Matching a required formation energy within crystals of space group Pc that contain carbon

The search covers 9 crystals of space group Pc that contain carbon, and ends when a candidate with a formation energy of 0.8182 eV/atom, within 0.0800 eV/atom, is found. Each PBEsol calculation is done in VASP 6.6.1.

The table below gives the known mean atomic mass of every candidate.

```
candidate    mean atomic mass (u)
Zr2TaNbC2N2                    64
VMo3C2                         60
ZrHf2BCN                       81
ZnSe2C2                        49
HgSe2C2                        77
Pt2GeCO2                       84
CdSe2C2                        59
Si6GeSn4C                      61
HfTiBC                         62
```

Candidates are picked using a trend seen in earlier results for crystals of space group Pc that contain carbon, where a higher mean atomic mass mostly goes with a lower formation energy.

First, Zr2TaNbC2N2 is calculated: −1.2384 eV/atom. This is too low, so a crystal with a lower mean atomic mass is tried next: ZnSe2C2, whose mean atomic mass is 49 u. It gives 0.8151 eV/atom. This crystal is therefore the one that was looked for, and no further candidates need checking.